We want to find, among 11 crystals that contain hydrogen, one with a density of 18.4 g/cm³, give or take 0.4 g/cm³. I calculate the density with PBE in VASP 6.6.1 for one candidate after the other.

We already know the mean atomic mass of all the candidates. They are listed here:

```
candidate  structure  mean atomic mass (u)
KH2Cl3        P6/mmm                  24.6
TaH             Cmmm                  91.0
BaZnH4        P4/mmm                  34.5
SrScH6          Pm-3                  17.3
LiTmH4          R-3m                  30.0
CsH2          P4/nmm                  45.0
CuH5           F-43m                  11.4
Ti4H3          I-43m                  27.8
AlH5           F-43m                   5.3
Pt2H          I4/mmm                 130.4
NbH            P-62m                  47.0
```

The choice was guided by earlier results for crystals that contain hydrogen, where those with a higher mean atomic mass mostly had a higher density.

The first candidate was NbH, with a density of 7.3 g/cm³. Too low, so the search moved to a higher mean atomic mass. The next candidate, Pt2H with 130.4 u, gave 18.4 g/cm³. That matches the target of 18.4 g/cm³ within the tolerance, so this is the crystal I was looking for. It took two runs to find it.